You wanted to know at which biaxial strain in the (001) plane HfO2 (Pnma) has a band gap of 5.002 eV, to within 0.006 eV. I ran evGW0@r2SCAN in VASP at several settings to find out. All structures had been relaxed beforehand with r2SCAN. For the setting itself, the options are limited to -2.4, -1.2, 0, +1.2 and +2.4 %.

Starting at 0 %, the calculation gave 4.976 eV. Too low, but with only one run I couldn't tell which way to move. A second run at +1.2 % gave 5.005 eV. That was close enough, so the search ended after two runs. For exactly 5.002 eV, interpolating between the runs suggests roughly +1.08 %.